The task is to find which of 9 crystals that contain calcium has a formation energy of -3.19 eV/atom, within 0.10 eV/atom. For this, the formation energy of one candidate after another is calculated with PBEsol, using VASP 6.6.1.

Earlier calculations have provided the volume per atom of all candidates. They are collected in the following table.

```
candidate,volume per atom (Å³)
Ba3CaTa2O9 (P6_3/mmc),15.4
CaLi2Nb2O7 (Cmcm),11.4
Ca3Mn2O8 (R-3m),12.2
Sr2CaHg3 (P-3m1),28.8
Ca2Mg2OF6 (Pmmn),12.3
CaCuBi (P6_3mc),23.0
CaSn (Cmcm),29.4
SrCaAu4As4 (C2/m),21.2
Ca12BiSb3P2O3 (Fmm2),24.0
```

From earlier results it is known that, for crystals that contain calcium, the formation energy is mostly higher when the volume per atom is larger. This rule, which is limited to crystals that contain calcium, is followed here. The first candidate is Ca12BiSb3P2O3, for which a formation energy of -1.67 eV/atom is obtained. A smaller volume per atom should bring the value down, so Ca2Mg2OF6 is chosen, with 12.3 Å³. Its result is -3.53 eV/atom. From the last two results, a straight line suggests a volume per atom of about 14.4 Å³. The candidate closest to this is Ba3CaTa2O9, with 15.4 Å³, and a value of -3.13 eV/atom is found. Since the result is close enough to the target, -3.19 eV/atom, this crystal is taken as the answer.